The task is to find which of 11 crystals that contain arsenic has a minimum direct gap of 0.65 eV, within 0.04 eV. The minimum direct gap is calculated for one candidate at a time with LDA in GPAW. The crystal structures were relaxed beforehand with rev-vdW-DF2, a different method from the one used for these values. The following table gives the known mean atomic mass of each candidate.

| candidate | mean atomic mass (u) |
|---|---|
| SnAsSe3 (R-3) | 86 |
| As4Te3S3 (Cm) | 78 |
| AlB3As4 (Pmm2) | 45 |
| Ge2SbAsSe5 (P3m1) | 82 |
| ScInAsCl (R3m) | 68 |
| B3AsN2 (Cm) | 23 |
| Sn2AsBr (Pmn2_1) | 98 |
| BAs (P3m1) | 43 |
| AlB5As6 (Pm) | 44 |
| GaB3As2N2 (Pmm2) | 35 |
| Ga2AsBr (P-6m2) | 74 |

Among crystals that contain arsenic, a higher mean atomic mass has mostly gone with a smaller minimum direct gap in earlier results, and the search uses this to choose the next candidate.

We start with AlB3As4, which gives 0.95 eV. That is too high, so the next candidate has a higher mean atomic mass: ScInAsCl, with 68 u. It gives 1.47 eV. With ScInAsCl, the value moved away from the target instead of toward it. The mean atomic mass alone does not decide the outcome, and we continue. Since the value is too high, we pick Sn2AsBr, whose mean atomic mass is higher at 98 u. The calculation gives 0.68 eV. This crystal therefore meets the target of 0.65 eV, and the search is complete after three runs.